The question here is the shear strain between [110] and [001] at which the minimum direct gap of KLaSn2O6 (P4/mmm) comes to 2.698 eV, within 0.007 eV. It is answered by calculations with r2SCAN in VASP 6.6.1. The crystal structures had been relaxed beforehand with PBEsol. Calculations can be done at 0, +2.25, +4.5 and +6.75 % and at no other setting.

The search begins at 0 %, with a result of 2.829 eV. A value that is too high at the outermost setting leaves a single direction open. The search therefore continues with +4.5 % and obtains 2.769 eV. Moving in the same direction, since the last step did not go far enough, the next run at +6.75 % yields 2.696 eV. The result lies close enough to 2.698 eV, so the search stops after three runs.